At what pressure does the density of BaHfH6 (R-3m) reach 7.40 g/cm³, within 0.03 g/cm³? Calculations with PBE in the unnamed plane-wave code answer this. The available settings are 0, 1.5, 3 and 6 GPa. No others can be computed.

The first run, at 0 GPa, gives 7.25 g/cm³. Current value: too low. Because pressure raises the density, we move to 1.5 GPa. Result: 7.38 g/cm³. This meets the target, 7.40 g/cm³, within the tolerance. The search took two runs.